**The estimated Vickers hardness of crystals of three elements and how to select by it**

The task is to pick from 15 crystals of three elements the one whose estimated Vickers hardness comes within 0.60 GPa of 9.58 GPa. Calculations with PET-OMat-S in UPET are run for one candidate at a time. From earlier calculations we have the bulk modulus for each candidate. These values are shown below.

```
candidate	structure	bulk modulus (GPa)
AlBSb2	P-4m2	67.45
GaB4P5	Cm	128.30
SiGe3Sn6	Pm	41.90
In3AsP2	Imm2	54.12
Si4GeC5	P3m1	199.83
Ga2InSb3	I-4m2	40.02
In3AsP2	Pmm2	54.06
Al3SbAs2	P3m1	58.95
GaB3Sb4	Amm2	74.99
Si3Ge3Sn2	Cm	56.68
Si2SnC	Pmm2	90.19
In2BP3	I-4m2	79.05
GeSn3C2	P3m1	74.04
Al2PN	Ima2	110.83
GaBN2	P3m1	227.77
```

The search is guided by a trend seen in earlier results for crystals of three elements. In these, the ones with a higher bulk modulus mostly have a higher estimated Vickers hardness as well.

Beginning with GeSn3C2, we find 5.16 GPa.

We are below the target and therefore move to a higher bulk modulus. For Al2PN, at 110.83 GPa, we find 9.24 GPa.

This is the crystal we were looking for, and it took two runs to find it.